Searching films with (11-20) faces for a chosen work function

The task is to find, among 8 films with (11-20) faces, one with a work function of 4.0 eV, give or take 0.1 eV. Each candidate is calculated in turn with r2SCAN in GPAW. Previous work has computed the mean nearest-neighbour distance for each candidate. The table collects these values.

| candidate | crystal structure | film | mean nearest-neighbour distance (Å) |
|---|---|---|---|
| SnPb2Te2Se(11-20) | P-3m1 | 6.6 Å | 3.0349 |
| SrGe2(11-20) | CdI2 type | 8.4 Å | 2.7739 |
| MoB2(11-20) | P6/mmm | 7.5 Å | 1.9391 |
| NbS(11-20) | WC type | 6.5 Å | 2.4603 |
| BaAlSi(11-20) | P-6m2 | 10.7 Å | 2.8174 |
| AlB2(11-20) | P6/mmm | 6.0 Å | 1.9013 |
| Ge5C(11-20) | P3m1 | 5.7 Å | 2.2014 |
| MoP(11-20) | WC type | 8.0 Å | 2.4120 |

The choice of candidates draws on a trend seen in films with (11-20) faces. There, a larger mean nearest-neighbour distance mostly goes with a smaller work function.

We start with BaAlSi(11-20). The calculation gives 3.2 eV. The result falls short. We turn to a crystal with a smaller mean nearest-neighbour distance: MoP(11-20), at 2.4120 Å. Its result is 4.5 eV. A straight line through the last two results puts the target at a mean nearest-neighbour distance of about 2.5679 Å. Of the candidates left, NbS(11-20) comes nearest, at 2.4603 Å. It gives 4.0 eV. It lies within the tolerance, so this is the crystal that was sought. The search took three runs.